This page tracks a search through 8 crystals that contain tungsten for a density of states near the Fermi level of 0.089 states/eV per atom within 0.010 states/eV per atom, with each candidate calculated separately in PySCF at the PBEsol level. Before these calculations, all structures were relaxed with PBE. The following table lists the mean atomic mass of all candidates, which is already available.

| candidate | mean atomic mass (u) |
|---|---|
| WMo (Imma) | 139.90 |
| WMoSb2 (P-6m2) | 130.83 |
| TaW2N3 (P-6m2) | 98.44 |
| NbW (CsCl type) | 138.37 |
| WMo (Cmmm) | 139.90 |
| TaW (P2/m) | 182.39 |
| W2MoSi6 (C2/m) | 70.24 |
| HfWN2 (P-6m2) | 97.59 |

To pick candidates, we rely on what earlier results for crystals that contain tungsten show: those with a higher mean atomic mass mostly also have a higher density of states near the Fermi level.

For WMo (Imma), the first candidate, the calculation yields 0.519 states/eV per atom. The target lies below this value. The next crystal should have a lower mean atomic mass, and W2MoSi6, at 70.24 u, is chosen. Its result is 0.091 states/eV per atom. This crystal meets the tolerance, and the search closes after two runs.